**Na2S (antifluorite): matching a target minimum direct gap by varying the biaxial strain in the (001) plane**

The question was at which biaxial strain in the (001) plane the minimum direct gap of Na2S (antifluorite) reached 4.31 eV, within 0.01 eV. We answered it with G0W0@PBE calculations in VASP. The crystal structures had been relaxed with PBEsol before these calculations. We could run the calculations at -2, -1, 0, +1 and +2 % and at no other settings.

A first run at 0 % came out at 4.22 eV. The result fell short. We needed a second point, so we ran at +2 %. The value was 4.06 eV.

The linear estimate from the last two runs was about -1.1 %. The nearest setting we could use was -1 %. There the value was 4.26 eV. From the last two runs, a straight line gave about -1.7 %. We took -2 %, the closest available. It gave 4.31 eV. The result was close enough to the target of 4.31 eV. The search ended after four runs.

For reference, every run is listed below in the order it was made.

| strain (%) | minimum direct gap (eV) |
|---|---|
| 0 | 4.22 |
| 2 | 4.06 |
| -1 | 4.26 |
| -2 | 4.31 |